Dependence of the density of MoB2 (P6/mmm) on pressure

We searched for the pressure at which the density of MoB2 (P6/mmm) equals 7.798 g/cm³ to within 0.020 g/cm³. All runs used PET-MAD-S 1.6 as implemented in UPET 0.3.1. No setting other than 0, 4, 8, 12 and 16 GPa is accessible to the calculations.

We started at 0 GPa and obtained 7.431 g/cm³. So far the result is too low. It is known that pressure raises the density. The search therefore moves to 8 GPa. There the value is 7.690 g/cm³.

From the last two runs, a linear estimate puts the target at about 11.3 GPa. The run at the nearest setting, 12 GPa, yielded 7.808 g/cm³. This meets the tolerance. In total, the search required three runs.